We vary the pressure for ZrO2 (fluorite). The goal is a lattice parameter a of 5.039 Å, within 0.005 Å. The calculations use PBEsol in ABINIT. The calculations can be done only at 0, 4, 8, 12 and 16 GPa.

At 0 GPa, the first run gives 5.062 Å. So far the result is too high. Since pressure usually shortens the lattice parameters, we move to 4 GPa. The result is 5.036 Å. The value lies within the tolerance. We stop after two runs. An interpolation between the runs puts exactly 5.039 Å at about 3.54 GPa.